Goal: find the biaxial strain in the (001) plane at which the volume per atom of Ta3N5 (Cmcm) reaches 12.571 Å³, within 0.020 Å³. Calculations with CHGNet 0.3.0+D3(BJ) in the chgnet package answer this. We can run at -3.6, -2.4, -1.2 and 0 %, nothing in between.

Starting at -3.6 %: 12.478 Å³. Next run: -2.4 %, chosen because the value is too low and stretching a crystal usually gives it more volume. It gives 12.582 Å³.

Close enough to 12.571 Å³, and the search stops here. An interpolation between runs puts exactly 12.571 Å³ at about -2.53 %.